I want to find, among 8 crystals of space group P3m1, one with an elastic constant C13 of 39.3 GPa, within 0.8 GPa. I compute the candidates one after another with r2SCAN in VASP.

Earlier calculations give the following mean nearest-neighbour distance for the candidates.

```json
[
  {"candidate": "Be3HgSeS3", "mean nearest-neighbour distance (Å)": 2.18},
  {"candidate": "In3SbAs2", "mean nearest-neighbour distance (Å)": 2.67},
  {"candidate": "TiWSiC3", "mean nearest-neighbour distance (Å)": 1.95},
  {"candidate": "SrAlSnH", "mean nearest-neighbour distance (Å)": 2.19},
  {"candidate": "Hg4TeSe3", "mean nearest-neighbour distance (Å)": 2.70},
  {"candidate": "AlIn2AsP2", "mean nearest-neighbour distance (Å)": 2.48},
  {"candidate": "Al2InBi3", "mean nearest-neighbour distance (Å)": 2.79},
  {"candidate": "AlIn2P3", "mean nearest-neighbour distance (Å)": 2.45}
]
```

In earlier results for crystals of space group P3m1, the ones with a larger mean nearest-neighbour distance have mostly shown a lower elastic constant C13. This guides which candidate I try next. My first calculation is for Hg4TeSe3. It gives 32.3 GPa. Since the result falls short of the target, I choose In3SbAs2, with a smaller mean nearest-neighbour distance of 2.67 Å. It yields 28.6 GPa. For In3SbAs2, the value went the wrong way, contrary to the rule of thumb, so the mean nearest-neighbour distance does not decide everything. I go on. Since the result falls short of the target, I choose AlIn2AsP2, with a smaller mean nearest-neighbour distance of 2.48 Å. It yields 38.3 GPa. Drawing a straight line through the last two results gives a mean nearest-neighbour distance of about 2.46 Å for the target. Of those left, AlIn2P3 is closest, at 2.45 Å. The result is 39.4 GPa. This is the crystal sought. The search is complete.